Calculations with SevenNet-l3i5+D3(BJ) in SevenNet are carried out at several settings of biaxial strain in the (001) plane in order to determine where the mean nearest-neighbour distance of LuNbSi2O8 (I-4m2) reaches 1.6974 Å, within 0.0020 Å. Calculations are available only at the following settings: -3, -1.5, 0, +1.5 and +3 %.

An initial calculation at 0 % yields 1.7177 Å. With the value too high, the relation that stretching a crystal usually moves its atoms apart determines the side on which to continue. The run at -3 % returns 1.6976 Å. This is sufficiently close to 1.6974 Å, and the search concludes at this point.